Which strain along [110] under uniaxial stress brings TiO2 (P4_2/mnm) to the wanted volume per atom?

Our target is a volume per atom of 10.44 Å³ for TiO2 (P4_2/mnm), within 0.02 Å³. We vary the strain along [110] under uniaxial stress and calculate each setting with Buckingham in LAMMPS 22 Jul 2025. We restrict the search to 0, +1.5, +3 and +4.5 %, since the setup allows runs at these settings only.

The first run, at 0 %, gives 10.12 Å³.

The current value is too low, and stretching a crystal usually gives it more volume. The next run therefore uses +3 % and returns 10.33 Å³.

A straight line through the last two runs reaches the target at about +4.6 %. The nearest available setting is +4.5 %, and it gives 10.44 Å³.

The value is close enough to 10.44 Å³, so no further runs follow.